# Screening of crystals that contain gold for a chosen formation energy

Among 14 crystals that contain gold, one with a formation energy of −0.466 eV/atom is sought. The tolerance is 0.060 eV/atom. Calculations use revPBE in SIESTA and cover one candidate per run. The following table gives each candidate with its mean atomic mass, known beforehand.

```
candidate,structure,mean atomic mass (u)
LaMgAlAu,F-43m,97
AuPdSn8,C222,125
Na2YAuCl6,Fm-3m,54
AuBiTeSe,R3m,153
Al2Au,antifluorite,84
Al3In3Co2Au2,Pm,94
InAu2,P6_3/mmc,170
Ni2AuPtSi4,Pm,78
Al3In3Co2CuAu,Pm,80
AuSbTeSe,R3m,131
CsAuF2,R-3m,92
Na2YAuBr6,Fm-3m,81
TiZn2Ni2Au,P4mm,82
Y2MgNiAu,Cmmm,92
```

Earlier results cover crystals that contain gold. Within this group, the formation energy is mostly higher when the mean atomic mass is higher. This trend guides the next choice.

CsAuF2 is calculated first. It gives −1.519 eV/atom.

The value lies below the target. So the next candidate should have a higher mean atomic mass. AuBiTeSe is chosen, at 153 u. Its result is −0.053 eV/atom.

The target should lie near a mean atomic mass of 136 u, by a straight line through the last two results. AuSbTeSe has 131 u, the nearest value left. The calculation gives 0.004 eV/atom.

With AuSbTeSe, the value moved the wrong way. So the mean atomic mass alone does not decide the outcome. Since the value is too high, LaMgAlAu follows. Its mean atomic mass of 97 u is lower. The calculation gives −0.471 eV/atom.

The tolerance is met. This crystal is the result of the search.